In this exercise we look for the pressure at which MgCdS2 (P3m1) has a density of 3.63 g/cm³, within 0.02 g/cm³. The calculations are done with WC in SIESTA 5.4.2. We are restricted to the settings 0, 2, 4 and 8 GPa, and no other runs can be performed.

We begin at 0 GPa and obtain 3.51 g/cm³. So far the value is too low. Since pressure raises the density, the next setting should lie on the side that corrects this, and we therefore try 2 GPa, which gives 3.62 g/cm³. This is within the tolerance of the target, so the search ends here.